# Selection among crystals that contain sulfur by maximum zone-centre phonon frequency without LO shift

We search 11 crystals that contain sulfur for a maximum zone-centre phonon frequency without LO shift of 319.3 cm⁻¹, allowing a tolerance of 8.0 cm⁻¹. Each candidate is treated individually with CP2K at the LDA level.

Previously calculated values of the mean nearest-neighbour distance are available for all candidates and are reported in the table that follows.

| candidate | mean nearest-neighbour distance (Å) |
|---|---|
| GaInSeS (P3m1) | 2.478 |
| ZrSnSe2S2 (Pm) | 2.552 |
| CdS (NiAs type) | 2.705 |
| InS (C2/m) | 2.525 |
| Ge3Te2S (I4/mmm) | 2.739 |
| AlGaS3 (R32) | 2.362 |
| GaS (R-3m) | 2.317 |
| SnS2 (CdI2 type) | 2.557 |
| GeSnS2 (P4/mmm) | 2.754 |
| Zn3CdS4 (P3m1) | 2.319 |
| Bi2TeSeS (R3m) | 2.884 |

Earlier results for crystals that contain sulfur show that those with a larger mean nearest-neighbour distance mostly have a lower maximum zone-centre phonon frequency without LO shift. This tendency guides the choice of candidates.

For the first candidate, GeSnS2, the calculation yields 177.1 cm⁻¹. This result is too low, so a crystal with a smaller mean nearest-neighbour distance is chosen next: AlGaS3, with a mean nearest-neighbour distance of 2.362 Å. It gives 404.2 cm⁻¹. From a straight line through the last two results, a mean nearest-neighbour distance of about 2.509 Å is expected to meet the target. The remaining candidate nearest to this is InS, at 2.525 Å, giving 298.9 cm⁻¹. A linear estimate places the target at a mean nearest-neighbour distance of about 2.493 Å. Among the candidates still available, GaInSeS (2.478 Å) lies nearest and returns 315.5 cm⁻¹. This crystal is therefore the one sought, and the search ends after four runs.